I search for the biaxial strain in the (001) plane at which the in-plane stress of MoSi2 (I4/mmm) comes to -11.56 GPa, accepting a deviation of 1.00 GPa. Each run is a PET-OMat-S calculation in UPET. Runs are only possible at -2.4, -1.2, +1.2 and +2.4 %.

I start at -1.2 %, which gives -5.66 GPa. -2.4 % is the next setting I try, because the value is too high and more stretching needs more tensile stress. It yields -11.86 GPa. The result lies within the tolerance, and I end the search.